Question: which biaxial strain in the (111) plane brings the volume per atom of NaBr (rock salt) to 28.07 Å³, within 0.05 Å³? We use PBE calculations in Quantum ESPRESSO to find out. Pick the setting from this list: -1.5, -0.75, 0, +0.75 and +1.5 %. Other values cannot be run.

The first run is at 0 %. It gives 27.57 Å³.

The value so far is too low. Since stretching a crystal usually gives it more volume, we move to +1.5 %. It gives 28.06 Å³. This is close enough to 28.07 Å³. We stop after two runs.